## Films with (010) faces: locating a target minimum direct gap

The target is a minimum direct gap of 3.389 eV, within 0.100 eV, among 12 films with (010) faces. Each candidate is calculated in turn with PBEsol, using VASP 6.6.1.

Earlier calculations give the mean nearest-neighbour distance of each candidate, as listed below.

| candidate | crystal structure | film | mean nearest-neighbour distance (Å) |
|---|---|---|---|
| ZrHfO4(010) | P2_1/c | 7.3 Å | 2.00 |
| KCSN(010) | – | 13 Å, S at the surface | 1.71 |
| InAlN2(010) | – | 12 Å, In at the surface | 1.94 |
| Ga4Sb2AsP(010) | Cm | 10.3 Å | 2.44 |
| AlGa2As2P(010) | Imm2 | 5.9 Å | 2.39 |
| AlIn2As2P(010) | Imm2 | 18.7 Å | 2.48 |
| HfGeO4(010) | Cmmm | 13.3 Å | 1.92 |
| GaIn2As2P(010) | Cm | 6.2 Å | 2.46 |
| Ga2AsP(010) | Cm | 11.7 Å | 2.36 |
| NaLiSb2Se4(010) | Cm | 11.5 Å | 2.62 |
| Ga3SbAs2(010) | Imm2 | 12.4 Å | 2.48 |
| Ga3In2As5(010) | Cm | 4.1 Å | 2.44 |

Among films with (010) faces, a larger mean nearest-neighbour distance has mostly gone with a smaller minimum direct gap in earlier results, and the search uses this to choose.

The search opens with AlGa2As2P(010), whose minimum direct gap comes out as 0.628 eV. The value is below the target. A candidate with a smaller mean nearest-neighbour distance, KCSN(010) at 1.71 Å, gives 4.149 eV. On a straight line through the previous two results, the target falls at a mean nearest-neighbour distance of about 1.86 Å. Next is HfGeO4(010) (1.92 Å), giving 1.381 eV. After three runs, the search ends without a match. The guiding rule and the values obtained place the mean nearest-neighbour distance of the wanted crystal between 1.71 Å and 1.92 Å, yet no candidate left untried has a value in this interval. Closest was KCSN(010), with 4.149 eV.